Searching crystals of space group P-31m that contain oxygen for a wanted formation energy

The question is which of 10 crystals of space group P-31m that contain oxygen has a formation energy of -1.669 eV/atom, within 0.050 eV/atom. The formation energy is calculated for one candidate at a time with PBE+U in VASP.

The following table gives the known mean atomic mass for every candidate.

\begin{tabular}{lr}
\hline
candidate & mean atomic mass (u) \\
\hline
Rb2Co2Si2O7 & 35.2 \\
Rb2Cr2Ni2O7 & 38.8 \\
Mn2Cu5O6 & 40.3 \\
Ni3Ag2Pb2O6 & 69.4 \\
K2Ni4O7 & 32.7 \\
K2Fe2Si2O7 & 27.5 \\
K2Mn2Sn2O7 & 41.3 \\
Mn2Au5O6 & 91.6 \\
Mn2Ag5O6 & 57.3 \\
K2Ni2Sn2O7 & 41.9 \\
\hline
\end{tabular}

Among crystals of space group P-31m that contain oxygen, the mean atomic mass and the formation energy have mostly risen together in earlier results: where the mean atomic mass is higher, the formation energy is usually higher. The search uses this as a guide.

K2Mn2Sn2O7 is calculated first and gives -1.941 eV/atom.

Below target. The next choice is Mn2Ag5O6, with a higher mean atomic mass of 57.3 u, giving -0.992 eV/atom.

A straight line through the last two results puts the target at a mean atomic mass of about 45.9 u. Of those left, K2Ni2Sn2O7 comes nearest (41.9 u). It gives -1.683 eV/atom.

That matches the target of -1.669 eV/atom, and the search stops after three runs.